Among 15 films with (10-10) faces, I looked for one with a maximum atomic spin moment of 1.06 μB, within 0.10 μB. I calculated the maximum atomic spin moment with PBE in GPAW, one candidate at a time. Here are the candidates with their mean nearest-neighbour distance, as found in earlier calculations:

| candidate | crystal structure | film | mean nearest-neighbour distance (Å) |
|---|---|---|---|
| FeSi(10-10) | NiAs type | 7.2 Å | 2.3340 |
| CoRh(10-10) | R-3m | 3.8 Å | 2.4736 |
| Co2Rh(10-10) | CdI2 type | 11.3 Å | 2.4569 |
| Ti2CrN3(10-10) | P-3m1 | 5.2 Å | 1.9109 |
| FeGe(10-10) | P6/mmm | 10.0 Å | 2.4369 |
| Mn2Fe4Ni3(10-10) | – | 10 Å, Mn at the surface | 2.4612 |
| Zn3NiO4(10-10) | – | 11 Å, Ni at the surface | 1.9389 |
| CrTe(10-10) | NiAs type | 3.6 Å | 2.8047 |
| Al2Ru(10-10) | – | 7 Å, Ru at the surface | 2.5714 |
| NbMnAs2(10-10) | P-3m1 | 6.2 Å | 2.5052 |
| RbMnBr3(10-10) | P6_3/mmc | 6.6 Å | 2.8512 |
| MnBi(10-10) | NiAs type | 11.2 Å | 2.8163 |
| Fe3Si2Pb(10-10) | – | 7 Å, Pb at the surface | 2.3950 |
| Fe2Si(10-10) | P-3m1 | 10.2 Å | 2.3697 |
| Fe4Ni3Ru2(10-10) | – | 10 Å, Ru at the surface | 2.4422 |

Among films with (10-10) faces, the earlier calculations mostly pair a larger mean nearest-neighbour distance with a larger maximum atomic spin moment. I applied this rule only to films with (10-10) faces when choosing the next candidate.

First I calculated Co2Rh(10-10) and got 1.94 μB. To bring the value down, I turned to a crystal with a smaller mean nearest-neighbour distance. That was FeSi(10-10), at 2.3340 Å, which gave 1.09 μB. This crystal is the one I was looking for, so the search ends here.